### Screening crystals of space group R-3m that contain sulfur by elastic constant C13

The goal is a crystal with an elastic constant C13 of 37.7 GPa, within 0.9 GPa. The candidates are 10 crystals of space group R-3m that contain sulfur. We compute them one after another with PET-OMat-S in UPET 0.3.1.

Previous calculations provide the formation energy for all candidates. The table below collects them.

```
candidate,formation energy (eV/atom)
TiSn3S8,-0.56
Ge2SeS,-0.20
Al2TeS,-0.30
CoCuS2,-0.17
GaCo3SnS2,-0.37
Cd4SnSe3S2,-0.47
Pb7Se3S4,-0.56
ZrSiS4,-0.50
Sn5TeSe2S2,-0.39
Pb2SeS,-0.56
```

Among crystals of space group R-3m that contain sulfur, those with a higher formation energy mostly have a higher elastic constant C13, according to earlier results. The search uses this trend.

The first candidate is CoCuS2. Its elastic constant C13 comes out as 91.5 GPa.

The value lies above the target, so we move to a lower formation energy. Pb7Se3S4 has −0.56 eV/atom and gives 37.9 GPa.

It matches 37.7 GPa within the tolerance. The search ends after two runs.